This section searches 12 crystals of two elements for one with a longitudinal speed of sound of 4.760 km/s to within 0.080 km/s, calculating the longitudinal speed of sound of each candidate in turn with MEAM in LAMMPS 22 Jul 2025. Table: mean nearest-neighbour distance of the candidates, from earlier calculations.

| candidate | structure | mean nearest-neighbour distance (Å) |
|---|---|---|
| Ni2Pd | P-3m1 | 2.546 |
| YMg | CsCl type | 3.257 |
| AlN | NiAs type | 2.078 |
| Ni2Pd | CdI2 type | 2.546 |
| AlNi | R-3m | 2.532 |
| AlNi | P4/mmm | 2.492 |
| NiCu6 | C2/m | 2.531 |
| ZrAg | R-3m | 3.055 |
| Co5Cu | P-6m2 | 2.495 |
| Ni5Pt | C2/m | 2.504 |
| Cu4Pd | I4/m | 2.559 |
| Ni3Cu4 | C2/m | 2.513 |

In earlier results for crystals of two elements, mean nearest-neighbour distance and longitudinal speed of sound mostly move in opposite directions, with a larger mean nearest-neighbour distance corresponding to a lower longitudinal speed of sound. Candidates are chosen accordingly.

Run 1: Ni2Pd (P-3m1), longitudinal speed of sound 5.343 km/s. Since the result exceeds the target, the search turns to Cu4Pd, whose mean nearest-neighbour distance is larger, at 2.559 Å. Its result is 4.720 km/s. This crystal satisfies the tolerance for the target value 4.760 km/s, which ends the search after two runs.